At what biaxial strain in the (001) plane does the volume per atom of K4Li2AsP (Amm2) come to 29.809 Å³, within 0.100 Å³? To answer this, we carried out optB88-vdW calculations with SIESTA. Runs could be performed only at -3, -1.5, 0, +1.5 and +3 %.

The first run, at 0 %, gives 29.250 Å³. Our value is too low. We know that stretching a crystal usually gives it more volume, so the next setting to try is +3 %, and it yields 30.459 Å³. The linear estimate based on the last two runs is about +1.4 %. At +1.5 %, the nearest setting available, the result is 29.863 Å³. This is within the tolerance, so the search is complete.